Among 10 crystals that contain iron, we seek one whose net spin moment per atom outside the frozen 4f shells is 1.5 μB, to within 0.1 μB. Runs in VASP 6.6.1 with PBE give the net spin moment per atom outside the frozen 4f shells candidate by candidate.

From earlier calculations, the candidates have the following volumes per atom:

| candidate | structure | volume per atom (Å³) |
|---|---|---|
| DyEr7Tl3Fe | P6_3mc | 26.79 |
| DyFe8Co4 | I4/mmm | 12.63 |
| SmTiVFe10 | Imm2 | 13.25 |
| Dy3AlFeS7 | P6_3 | 20.00 |
| Nd2Fe13Co4B2 | C2/m | 12.96 |
| NdFeSn | Amm2 | 22.30 |
| TbFe10Mo2 | Immm | 13.27 |
| Tm3FeP3 | C2/m | 18.34 |
| Sm2Fe5Ni12 | R-3m | 12.97 |
| PrFe4Co2P6 | Cmcm | 12.78 |

Among crystals that contain iron, earlier results show that a larger volume per atom mostly goes with a smaller net spin moment per atom outside the frozen 4f shells. This guides the choice.

We start with Sm2Fe5Ni12. Its net spin moment per atom outside the frozen 4f shells comes out as 0.9 μB. Since the value is too low, we choose DyFe8Co4, whose volume per atom is smaller at 12.63 Å³. Its result is 1.8 μB. That is too high, so the next candidate has a larger volume per atom: Nd2Fe13Co4B2, at 12.96 Å³. It gives 1.6 μB. That is within the tolerance, so this crystal is the one sought. The search stops here.